Tuning the strain normal to the plane of SiO2 (Fd-3m) by biaxial strain in the (111) plane

The question is which biaxial strain in the (111) plane brings the strain normal to the plane of SiO2 (Fd-3m) to 0.78 %, within 0.07 %. Each run uses PBEsol in VASP 6.6.1. The search is limited to runs at -1, -0.5, +0.5 and +1 %.

The first run, at +1 %, gives −0.73 %.

The current value is too low. As a crystal that is stretched in a plane usually gets thinner across it, the search steps to +0.5 % and obtains −0.37 %.

On a straight line through the last two points, the target lies at about −1.10 %. A run at the nearest setting, −1 %, gives 0.76 %.

This is within tolerance of the target, 0.78 %, and the search ends after three runs.